For ZnCd5Te3Se3 (Cm), the share of Cd replaced by Hg is sought at which the volume per atom equals 30.208 Å³ to within 0.030 Å³. The calculations employ PBEsol and were run in VASP 6.6.1. Runs are possible at 0, 20, 60, 80 and 100 % and at no other settings.

The initial run was made at 60 % and produced 30.387 Å³. This value is too high, and a single run does not show in which direction to proceed. A second run was therefore made at 0 %, giving 30.089 Å³. A linear estimate from the last two results places the target at about 24 %. The run was made at 20 %, the closest setting available, and yielded 30.209 Å³. The result is within the tolerance, so no further runs are required.